For BaPb2 (Pnma), the share of Ba replaced by Ca is varied until the calculated formation energy equals -0.3691 eV/atom within 0.0040 eV/atom. All runs use HSE06 in the unnamed code. Only the following settings can be evaluated: 0, 12.5, 50, 87.5 and 100 %.

The search begins at 87.5 %, which gives -0.3812 eV/atom.

Since the result falls short of the target and the direction is not yet known, a further run is made at 100 %, giving -0.3710 eV/atom. This meets the tolerance, and the search is complete after two runs.